This search looks for the biaxial strain in the (001) plane that brings the volume per atom of ZrTa6C7 (C2/m) to 11.8 Å³. A deviation of up to 0.1 Å³ is accepted. All runs use PET-MAD-S 1.6 in UPET 0.3.1. The set of possible settings was limited to 0, +1, +2 and +3 %.

The first run, at 0 %, gives 11.4 Å³. The value obtained so far is too low. Since stretching a crystal usually gives it more volume, the search moves to +1 %. This run gives 11.5 Å³. The result moved toward the target but fell short. We continue to +2 %. This gives 11.6 Å³. The last step went the right way but not far enough. The next run is at +3 %, further on. It gives 11.8 Å³. This value meets the target of 11.8 Å³ within the tolerance. The search is complete.

The following table repeats each run from the text above in sequence.

```
strain (%)  volume per atom (Å³)
0                           11.4
1                           11.5
2                           11.6
3                           11.8
```